Here the question is which of 11 crystals of four elements gives a net spin moment per atom of 0.247 μB. A deviation of 0.030 μB is allowed. The net spin moment per atom is calculated candidate by candidate, using PBEsol in VASP 6.6.1. Each candidate's density of states near the Fermi level comes from an earlier calculation. The table gathers these values.

```
candidate    structure  DOS within 0.2 eV of the Fermi level (states/eV per atom)
Co2Ni2Pt3Ru       P4mm                                                       1.22
Mn4AlInC2        P-6m2                                                       0.68
ZnCoPb2O4       P4/mmm                                                       0.49
VSnPbC            P3m1                                                       0.77
CoNiPtRu          Pmmm                                                       1.63
Co4PdPt2Rh        P2/m                                                       1.11
Mn2GaNi4Pb        R-3m                                                       0.58
TiWCN             P3m1                                                       0.45
CoWPb2O6         Fm-3m                                                       0.44
VIn2CS           P-6m2                                                       0.65
Mg2ZnCoO4         P4mm                                                       0.51
```

Among crystals of four elements, a higher density of states near the Fermi level mostly goes with a larger net spin moment per atom. Earlier results show this. We use it to pick the next candidate.

TiWCN is calculated first. The result is 0.149 μB. The value falls short. So the search moves to a higher density of states near the Fermi level. Next is Mn2GaNi4Pb, with 0.58 states/eV per atom. It yields 1.014 μB. That is too high. So the next crystal should have a lower density of states near the Fermi level. The choice is ZnCoPb2O4, with a density of states near the Fermi level of 0.49 states/eV per atom. It gives 0.246 μB. The search ends here. This crystal is the one sought.